**Strain along [0001] under uniaxial stress and the mean nearest-neighbour distance of ZrZnP (P-62m)**

For ZrZnP (P-62m), the strain along [0001] under uniaxial stress is varied until the mean nearest-neighbour distance lies within 0.001 Å of 2.547 Å. The mean nearest-neighbour distance at each setting is calculated with PBE in GPAW. Runs are available only at -1.2, 0, +1.2 and +2.4 %.

Run 1 at 0 %: 2.553 Å. The result is above the target. To learn the direction, a run at -1.2 % follows, which gives 2.560 Å. A linear estimate from the last two runs puts the target near +1.0 %. The closest setting available is +1.2 %, and it yields 2.546 Å. The search is complete after three runs, since this value is within the tolerance.